Using PET-MAD-S 1.6 in UPET, I calculate the maximum zone-centre phonon frequency without LO shift of 11 crystals that contain boron one at a time until one gives 1151.3 cm⁻¹ within 30.0 cm⁻¹.

For each candidate, the mean nearest-neighbour distance is available from earlier calculations:

```
candidate	structure	mean nearest-neighbour distance (Å)
AlGaB2N4	P3m1	1.649
YAl4BN6	P3m1	1.839
Ag2B	rutile	2.207
NbVBC	P3m1	1.968
BN	wurtzite	1.561
Y3ScIn4B4N12	P3m1	1.879
ScIn2BN4	Pm	1.854
Al3B5As8	Cm	2.068
Al2BAs2P	I-4m2	2.269
SnBN2Cl	I-4m2	1.786
MgAl3B8	Pmmm	1.936
```

My choice was guided by earlier results for crystals that contain boron. In these, a larger mean nearest-neighbour distance mostly comes with a lower maximum zone-centre phonon frequency without LO shift. The first candidate is Y3ScIn4B4N12, with a maximum zone-centre phonon frequency without LO shift of 1056.6 cm⁻¹. The last result falls short, so I turn to SnBN2Cl, whose mean nearest-neighbour distance of 1.786 Å is smaller. This gives 1592.2 cm⁻¹. The last two results, joined by a straight line, suggest a mean nearest-neighbour distance of about 1.863 Å. I take ScIn2BN4 (1.854 Å) as the nearest candidate left and get 1028.1 cm⁻¹. Drawing a straight line through the last two results, I expect the target at a mean nearest-neighbour distance of about 1.839 Å. YAl4BN6, with 1.839 Å, is nearest and gives 1137.0 cm⁻¹. It matches the target of 1151.3 cm⁻¹, so the search ends with this crystal.